A crystal of the required ionisation energy among films with (110) faces

The target was an ionisation energy of 5.338 eV, with a tolerance of 0.100 eV, and the candidates were 11 films with (110) faces. Each run used HSE06@PBE in GPAW and covered a single candidate. The calculations started from structures that had been relaxed with PBE.

Each candidate's band gap had been calculated earlier. The values were as follows.

```json
[
  {"candidate": "TaAlO4(110)", "crystal structure": "C2/m", "film": "3.6 Å", "band gap (eV)": 5.98},
  {"candidate": "Cd5Te3Se2(110)", "crystal structure": "–", "film": "12 Å, Se at the surface", "band gap (eV)": 1.57},
  {"candidate": "AlAs(110)", "crystal structure": "zinc blende", "film": "22.3 Å", "band gap (eV)": 1.64},
  {"candidate": "SnPbTe2(110)", "crystal structure": "P4/mmm", "film": "13.0 Å", "band gap (eV)": 1.07},
  {"candidate": "AlInSbAs(110)", "crystal structure": "P222_1", "film": "13.1 Å", "band gap (eV)": 1.31},
  {"candidate": "InHO2(110)", "crystal structure": "Pmn2_1", "film": "13.6 Å", "band gap (eV)": 2.82},
  {"candidate": "LiCl(110)", "crystal structure": "rock salt", "film": "9.1 Å", "band gap (eV)": 6.27},
  {"candidate": "CsI(110)", "crystal structure": "CsCl type", "film": "6.6 Å", "band gap (eV)": 4.29},
  {"candidate": "HfO2(110)", "crystal structure": "I4_1/amd", "film": "4.2 Å", "band gap (eV)": 4.45},
  {"candidate": "NaC(110)", "crystal structure": "I4_1/acd", "film": "4.8 Å", "band gap (eV)": 4.78},
  {"candidate": "LiGaS2(110)", "crystal structure": "I-42d", "film": "4.0 Å", "band gap (eV)": 4.10}
]
```

Earlier data on films with (110) faces showed a larger band gap mostly paired with a higher ionisation energy. The next candidate was chosen with this in mind.

1. The search started with SnPbTe2(110). Its ionisation energy was 4.407 eV.
2. Since the value was below the target, the search moved to a larger band gap with InHO2(110), at 2.82 eV, which gave 7.803 eV.
3. From the last two results, a linear estimate gave a band gap of about 1.55 eV. Of those not yet calculated, Cd5Te3Se2(110) was nearest at 1.57 eV. It gave 5.832 eV.
4. Treating the last two results as lying on a straight line suggested a band gap of about 1.26 eV, so AlInSbAs(110), with 1.31 eV, was calculated next, yielding 5.173 eV.

The search was closed after four runs. Based on what had been computed and on the rule that steered the choice of candidates, a band gap between 1.31 eV and 1.57 eV was expected for the wanted crystal. No untried candidate fell between those bounds. The result nearest to the goal was 5.173 eV, obtained for AlInSbAs(110).